Target: a change in volume per atom of −1.30 %, within 0.20 %. Candidates: 12 barium-doped crystals. Each is calculated in turn with r2SCAN in VASP. The distance to the site's neighbours of each candidate is known from earlier calculations. The values are listed below.

```
candidate  crystal structure                      defect  mean distance to neighbours (Å)
CsRbH2                P4/mmm  Ba-doped, cell of 32 atoms                           2.9129
KNiPS4              P4_2/mnm  Ba-doped, cell of 28 atoms                           3.3088
K4HgP2                  R-3m  Ba-doped, cell of 28 atoms                           3.6815
TiN                rock salt  Ba-doped, cell of 54 atoms                           2.4114
SrS                rock salt  Ba-doped, cell of 32 atoms                           3.1058
LaNbO4                  C2/c  Ba-doped, cell of 24 atoms                           2.6761
Sr2TiNbO6               I4/m  Ba-doped, cell of 30 atoms                           2.8447
Rb2NaFeF6              Fm-3m  Ba-doped, cell of 40 atoms                           2.8596
Rb2SnBr6               Fm-3m  Ba-doped, cell of 36 atoms                           3.6527
YBiO4               I4_1/amd  Ba-doped, cell of 24 atoms                           2.6095
KMgH3       cubic perovskite  Ba-doped, cell of 40 atoms                           2.7798
K2MoO4                  C2/m  Ba-doped, cell of 28 atoms                           2.7312
```

Earlier results cover barium-doped crystals. Within this group, the change in volume per atom is mostly smaller when the distance to the site's neighbours is larger. This trend guides the next choice.

The first calculation is for Ba-doped CsRbH2. The result is 0.84 %. Since the value is too high, Ba-doped KNiPS4 follows. Its distance to the site's neighbours of 3.3088 Å is larger. The calculation gives −0.76 %. The value lies above the target. So the next candidate should have a larger distance to the site's neighbours. Ba-doped Rb2SnBr6 is chosen, at 3.6527 Å. Its result is −1.31 %. The tolerance is met. This crystal is the result of the search.